**Control of the strain along [100] under uniaxial stress to set the transverse strain of BaGe (Cmcm)**

We determine the strain along [100] under uniaxial stress at which the transverse strain of BaGe (Cmcm) reaches 0.3 % within 0.1 %, using PBE calculations in VASP 6.6.1. Calculations are available only at the following settings: -2, -1, +1 and +2 %.

At +1 %, the initial calculation yields −0.3 %.

It is known that a crystal that is stretched in one direction usually shrinks across it. As the value so far is too low, the search moves to −2 %, which gives 0.6 %.

The linear estimate is −1.0 %. The nearest setting, −1 %, is calculated next and gives 0.3 %.

This meets the target of 0.3 % within tolerance, and the search stops.

The table below lists every run in the sequence in which it was carried out.

```
strain (%),transverse strain (%)
1,-0.3
-2,0.6
-1,0.3
```